Question: at which share of P replaced by N does the lattice parameter c of Ga4AsP3 (Pmm2) reach 5.09 Å, within 0.04 Å? Answered by calculations with PBE in Quantum ESPRESSO. The calculations can be done at 0, 33.3, 66.7 and 100 % and at no other settings.

Initial setting 33.3 %. Result: 5.28 Å. Result too high, direction unknown from one point. Run at 66.7 % gives 5.09 Å. That meets the target 5.09 Å within tolerance. Search stopped after two runs.